The objective was a maximum gap near the Fermi level of 1.345 eV, within 0.080 eV, from one of 12 nitrogen-doped crystals. Candidates were calculated one after another in the unnamed code with r2SCAN+D3(BJ).

Previously calculated changes in volume per atom of the candidates are listed below.

\begin{tabular}{lrrr}
\hline
candidate & crystal structure & defect & change in volume (\%) \\
\hline
NaLiNb2O6 & R3 & N-doped, cell of 40 atoms & 0.50 \\
MgTa2O6 & Pmn2\_1 & N-doped, cell of 36 atoms & 0.64 \\
CdSn2O3 & C2/m & N-doped, cell of 36 atoms & 1.23 \\
Ba2ScTaO6 & P4/mmm & N-doped, cell of 40 atoms & 0.45 \\
ZrO2 & rutile & N-doped, cell of 24 atoms & 0.92 \\
MgSnO2 & Cm & N-doped, cell of 32 atoms & -0.87 \\
K2TaSbO6 & Fm-3m & N-doped, cell of 40 atoms & 0.65 \\
HfSiC2 & P3m1 & N-doped, cell of 36 atoms & -0.36 \\
TiS3 & P2\_1/m & N-doped, cell of 32 atoms & -0.35 \\
Sr2ZrHfO6 & I4/m & N-doped, cell of 30 atoms & 0.64 \\
HgO & Pnma & N-doped, cell of 32 atoms & 0.40 \\
Zr3Se4S2 & P-3m1 & N-doped, cell of 36 atoms & -2.02 \\
\hline
\end{tabular}

Among nitrogen-doped crystals, earlier data showed change in volume per atom and maximum gap near the Fermi level mostly rising together: a larger change in volume per atom usually meant a larger maximum gap near the Fermi level. Candidates were picked accordingly.

The initial candidate, N-doped ZrO2, yielded a maximum gap near the Fermi level of 2.246 eV. With the result too high, the search moved to a smaller change in volume per atom: N-doped TiS3 (-0.35 %), which gave 0.421 eV. The last two results, joined by a straight line, indicated a change in volume per atom of roughly 0.29 %. The next candidate was N-doped HgO (0.40 %), giving 1.268 eV. This crystal satisfied the criterion, and the search was closed.